The question is at which biaxial strain in the (10-10) plane the in-plane stress of Cs4ZrHfI12 (R-3m) reaches 0.205 GPa, within 0.040 GPa. Calculations with PBEsol in the unnamed plane-wave code answer it. No runs can be made at settings other than -2, -1, +1 and +2 %.

The search starts at -2 %. The result is -0.509 GPa.

The current value is too low. It is known that more stretching needs more tensile stress. The next setting is chosen on that basis. The run uses +1 %. It gives 0.199 GPa. This value is within the tolerance around the target of 0.205 GPa. The search is complete after two runs.